## Finding the biaxial strain in its plane that gives Sn2CO2 (single layer) its wanted maximum zone-centre phonon frequency without LO shift

The aim is to find the biaxial strain in its plane at which Sn2CO2 (single layer) attains a maximum zone-centre phonon frequency without LO shift of 661.32 cm⁻¹, to within 2.00 cm⁻¹. Calculations with PBEsol in VASP 6.6.1 provide the answer. Runs are available at 0, +1.5, +3 and +6 % and at no other settings.

The search starts at 0 %, where the result is 681.65 cm⁻¹. With the first run at the edge of the range and its value too high, every remaining candidate lies on one side. The search turns to +3 % and obtains 640.67 cm⁻¹. A linear estimate places the target at about +1.5 %. Taking the nearest available setting, +1.5 %, we obtain 661.67 cm⁻¹. With this result inside the tolerance, the search concludes.